We look among 14 crystals that contain selenium for one with an effective hole mass of 0.14 mₑ, within 0.01 mₑ. The candidates are calculated one after the other with PBE+D4, using CP2K.

For each candidate, the band gap is already known from previous calculations. These values are collected below.

\begin{tabular}{lrr}
\hline
candidate & structure & band gap (eV) \\
\hline
CdSe & zinc blende & 0.56 \\
ZnCd3Te2Se2 & Pm & 0.39 \\
Li4SeS & R-3m & 3.31 \\
Cd4Se3S & P-43m & 0.64 \\
In2SeS & P-3m1 & 0.49 \\
Cd4SeS3 & P-43m & 0.89 \\
Al4TeSe2S & P3m1 & 0.64 \\
AlGaTeSe & P3m1 & 0.51 \\
Cd5Se2S3 & R3m & 0.64 \\
MgZn2Se2S & I-4m2 & 1.80 \\
Cd10Te8SeS & Pm & 0.34 \\
MgZn2Se3 & I-4m2 & 1.59 \\
InSbSe3 & R3m & 0.35 \\
Ga4TeSeS2 & R3m & 0.31 \\
\hline
\end{tabular}

Within crystals that contain selenium, earlier calculations suggest that a larger band gap usually comes with a larger effective hole mass. That tendency guides which candidate is tried next.

The first candidate is ZnCd3Te2Se2, whose effective hole mass comes out as 0.16 mₑ.

As the result lies above the target, the next choice is Cd10Te8SeS, with a smaller band gap of 0.34 eV. It gives 0.14 mₑ.

This crystal is therefore the one we were looking for, and no further candidates need checking.